### Adjusting biaxial strain in the (11-20) plane to reach a target volume per atom in Co2RuSi6 (P-3m1)

At which biaxial strain in the (11-20) plane does Co2RuSi6 (P-3m1) have a volume per atom of 13.222 Å³, to within 0.020 Å³? Calculations with PBEsol in the unnamed code are used to answer this. At present, the calculations can be carried out at -1, 0, +1 and +2 % only.

The search begins at +2 %, which gives 13.447 Å³. The value so far is too high. Because stretching a crystal usually gives it more volume, the next run uses 0 %, which gives 13.218 Å³. The search is complete after two runs, since the value meets the tolerance. For exactly 13.222 Å³, the interpolated setting is about +0.03 %.